Calculations with PBEsol in VASP are used to find at which shear strain between [100] and [010] the mean nearest-neighbour distance of Fe4Co (Fmmm) equals 2.3965 Å, within 0.0040 Å. Calculations are available only at 0, +2.25, +4.5 and +6.75 %.

At 0 %, the first calculation gives 2.4148 Å.

The search began at the end of the range of settings, where the result came out too high. This leaves settings on one side only. With +4.5 % the calculation gives 2.3691 Å.

By a linear estimate from the last two runs, the target lies at about +1.8 %. The closest setting that can be used is +2.25 %, and it gives 2.3947 Å.

Since the value is now within the tolerance, no further runs are needed. The search took three runs in all.